For 11 crystals that contain sulfur, a formation energy of -0.704 eV/atom is sought, within 0.020 eV/atom. One candidate at a time is calculated, using PET-MAD-S 1.6 in UPET 0.3.1. The table below gives the known mean atomic mass of every candidate.

| candidate | structure | mean atomic mass (u) |
|---|---|---|
| MgAlInTe2S2 | C2 | 69 |
| ZnAg2GeS4 | I-4 | 60 |
| Ba2SrSc2S6 | I4mm | 59 |
| BeAg2PbS4 | I-42m | 70 |
| Cu2HgSiSe2S2 | Fmm2 | 72 |
| Bi2TeS2 | I4_1md | 122 |
| ZnCd3SeS3 | P3m1 | 72 |
| Cd3SeS2 | I4/mmm | 80 |
| Sn8Te4Se3S | C2/m | 108 |
| CdGePbS4 | I-4 | 74 |
| ZnS | NiAs type | 49 |

For crystals that contain sulfur, earlier results indicate that mean atomic mass and formation energy mostly rise together. The candidates are chosen with this in mind. The first choice is Ba2SrSc2S6, with a result of -2.343 eV/atom. The result is too low. A higher mean atomic mass is therefore sought. Bi2TeS2 is chosen (122 u), and it gives -0.159 eV/atom. The last two results are joined by a straight line. It meets the target near a mean atomic mass of 106 u. So Sn8Te4Se3S is taken, at 108 u, and gives -0.337 eV/atom. A straight line through the last two results puts the target at a mean atomic mass of about 79 u. Of the crystals left, Cd3SeS2 comes nearest, with 80 u. It gives -0.713 eV/atom. This crystal is accordingly the one looked for, and no further crystals are examined.